Setting the strain along [11-20] under uniaxial stress to get the target band gap for HfSe2 (CdI2 type)

To see where the band gap of HfSe2 (CdI2 type) comes to 0.300 eV within 0.010 eV, I varied the strain along [11-20] under uniaxial stress and calculated each case with LDA in PySCF 2.15.1. The structures themselves come from an earlier relaxation with r2SCAN+D3(BJ). Any run I do has to be at one of -1.5, -1, -0.5 and 0 %, as no other settings are possible.

Starting at 0 %, I got a value of 0.386 eV. The value from my first run was too high, and that run had used the last setting available in that direction. That left one side only, so I tried -1 % and got 0.276 eV. The target lies between the results at -1 % and 0 %, so I tried -0.5 %, which is between them. It gave 0.332 eV. I ended without a setting that works. -1 % and -0.5 % are adjacent settings whose results bracket 0.300 eV, yet both miss the tolerance. -1 % comes closest at 0.276 eV, and interpolating linearly puts the target near -0.79 %.